Search over the share of As replaced by P for a target lattice parameter c of Ga5InSb3As3 (Cm)

The aim was to find the share of As replaced by P at which the lattice parameter c of Ga5InSb3As3 (Cm) reached 11.8516 Å within 0.0100 Å. This was determined from PBE calculations in VASP. The grid of settings comprised 0, 33.3, 66.7 and 100 % only.

Starting at 33.3 %, we obtained 12.0228 Å. As the first result lay above the target and its dependence on the setting was not yet known, the next run was made at 0 %. This gave 12.1043 Å. Since the previous step went the wrong way, a run at 66.7 %, on the opposite side, was carried out. It yielded 11.9434 Å. The target had not yet been reached, although the last step went the right way, so the next run was made at 100 %, with the result 11.8562 Å. This agreed with the target of 11.8516 Å within the tolerance, and no more runs were needed after four runs.